The task is to find, among 12 crystals of two elements, a crystal whose maximum zone-centre phonon frequency without LO shift is 102.64 cm⁻¹ to within 20.00 cm⁻¹. I run AM05 calculations in VASP for one candidate after another.

The table shows the volume per atom of the candidates, taken from earlier calculations.

```
candidate	structure	volume per atom (Å³)
HfNb3	P4/mmm	18.558
TaC	rock salt	10.911
LaGa2	P6/mmm	23.077
NiS	NiAs type	12.699
YP	rock salt	21.988
InBr	Cmcm	31.649
ZrN	rock salt	11.772
HgTe	zinc blende	35.046
CaCl2	fluorite	24.837
MgIn	P4/mmm	22.539
ZnTe	zinc blende	28.218
Cu2O	Pn-3m	12.675
```

Earlier results on crystals of two elements link a larger volume per atom to a lower maximum zone-centre phonon frequency without LO shift in most cases, and I rely on that when picking candidates.

I start with ZnTe, whose maximum zone-centre phonon frequency without LO shift comes out as 177.70 cm⁻¹.

Too high, so the next candidate should have a larger volume per atom. I pick InBr, with 31.649 Å³, which gives 91.94 cm⁻¹.

So this is the crystal the search was after, and I stop here.